**Adjusting pressure to reach a set density in Sn2TeSe (R-3m)**

For Sn2TeSe (R-3m), the pressure was sought at which the density equalled 6.347 g/cm³ to within 0.040 g/cm³. The runs used r2SCAN in VASP. The set of settings at which runs could be made was restricted to 0, 1.5, 3 and 6 GPa.

At 0 GPa, the first run gave 6.241 g/cm³. At this point the result was too low. It is known that pressure raises the density. The search therefore moved to 3 GPa, which gave 6.590 g/cm³. A linear estimate from the last two runs put the target at about 0.9 GPa, so the next run was made at the nearest available setting, 1.5 GPa. It gave 6.423 g/cm³. The target of 6.347 g/cm³ fell between the results of 0 GPa and 1.5 GPa, two neighbouring settings, and neither result was within the tolerance. The search therefore ended without a match. Of the two, 1.5 GPa came closest, with 6.423 g/cm³. Interpolating linearly between the two results gave an estimate of about 0.9 GPa for the target.